## Finding a crystal with a wanted formation energy among crystals of space group Imm2 that contain phosphorus

Using UPET with PET-MAD-S 1.6, the formation energy is calculated for one candidate at a time, to find which of 15 crystals of space group Imm2 that contain phosphorus has a value of −0.887 eV/atom, within 0.020 eV/atom. The following table shows the volume per atom of the candidates, which is known from earlier calculations.

```
candidate   volume per atom (Å³)
Al5As4P                     22.4
Ga2InP3                     21.9
In5Sb3P2                    30.9
Al2InP3                     22.1
In5SbP4                     27.3
Al2GaAs2P                   22.0
Al5Sb4P                     27.5
Al2InAsP2                   22.9
NbVP2                       14.7
Hf3Si3P8                    20.1
Al3GaInP5                   21.4
Al4GaP4N                    18.2
Al3SbAsP                    24.1
TaNbAsP                     16.7
GaIn4Sb3P2                  29.6
```

Previous results for crystals of space group Imm2 that contain phosphorus indicate that the formation energy is mostly higher where the volume per atom is larger. This relation guided the search. The first candidate is In5Sb3P2, and its formation energy comes out as −0.256 eV/atom. Since the result is above the target, a crystal with a smaller volume per atom is chosen next. This is TaNbAsP, whose volume per atom is 16.7 Å³, and it gives −0.876 eV/atom. This matches the target of −0.887 eV/atom within the tolerance, so the search among the crystals ends here.